Biaxial strain in the (001) plane required for a target minimum direct gap in SnSiO4 (F222)

To find at which biaxial strain in the (001) plane the minimum direct gap of SnSiO4 (F222) comes to 4.096 eV, within 0.008 eV, we ran calculations with HSE06@PBE in GPAW. The crystal structures had been relaxed with PBE before these calculations were run. The available settings are limited to -3, -2, -1 and 0 %, and no runs are possible between or beyond them.

The first run, at -1 %, gives 4.207 eV. The value is too high, and a single run does not indicate the direction. A second run at -2 % therefore follows, and it gives 4.156 eV. A linear estimate from the last two runs puts the target at about -3.2 %. We run the nearest available setting, -3 %, and get 4.095 eV. That result is close enough to 4.096 eV, and the search stops.